## Search over biaxial strain in the (0001) plane for a target band gap of BaTiO3 (R3m)

For BaTiO3 (R3m), the biaxial strain in the (0001) plane is varied until the band gap comes to 2.391 eV, within 0.020 eV. The calculations use WC in ABINIT. The choice of setting is restricted to -3, -1.5, 0, +1.5 and +3 %.

Run 1, at +3 %: 2.461 eV. Because the first run sat at the edge of the range and its value was too high, the search can only move in one direction. 0 % is next and yields 2.275 eV. A straight line through the last two runs reaches the target at about +1.9 %. The nearest available setting is +1.5 %, which gives 2.382 eV. This is within the tolerance, and the search ends after three runs.